This search varies the share of La replaced by Y for La2TaNbO8 (C2). The target is a lattice parameter a of 7.1433 Å, give or take 0.0100 Å. The calculations use MACE-MPA-0 in MACE 0.3.16. We can run at 0, 25, 50, 75 and 100 %. No other settings are possible.

At 100 %, the first run yields 7.0858 Å.

The first run at an extreme setting gave a value that was too low. This leaves settings on one side only. We therefore try 75 %. The result is 7.1460 Å.

This is close enough to the target of 7.1433 Å. The search is complete.

Interpolated, the point where the value equals 7.1433 Å lies near 76.1 %.